**Screening crystals of four elements for a set minimum direct gap**

Candidate by candidate, rVV10 calculations in the unnamed code test 12 crystals of four elements for a minimum direct gap within 0.05 eV of 4.32 eV.

The table below shows the volume per atom of every candidate, taken from earlier calculations.

\begin{tabular}{lrr}
\hline
candidate & structure & volume per atom (Å³) \\
\hline
GeAs2Te2S2 & R3m & 24.82 \\
GeBi2Sb2Te7 & P3m1 & 33.94 \\
NaCNO & Cm & 13.76 \\
PtIClO8 & R3 & 14.81 \\
AlGa2BP4 & Pmm2 & 22.62 \\
HfZnGe2O5 & P3m1 & 15.22 \\
PbBi2Te2S2 & R-3m & 31.26 \\
InB2PN2 & Amm2 & 14.42 \\
CdGePb2O4 & I4mm & 18.53 \\
GeBi3SbTe7 & P3m1 & 34.34 \\
GeSnSb4Te8 & R-3m & 33.30 \\
SnBiSbTe4 & R-3m & 34.79 \\
\hline
\end{tabular}

Earlier data on crystals of four elements suggest that the volume per atom and the minimum direct gap move apart: a larger volume per atom mostly comes with a smaller minimum direct gap. The choice of candidates follows this. We begin with GeAs2Te2S2, which gives 0.43 eV. Since the value lies below the target, we choose NaCNO for its smaller volume per atom, 13.76 Å³. Its result is 4.34 eV. That matches the target of 4.32 eV, and the search ends after two runs.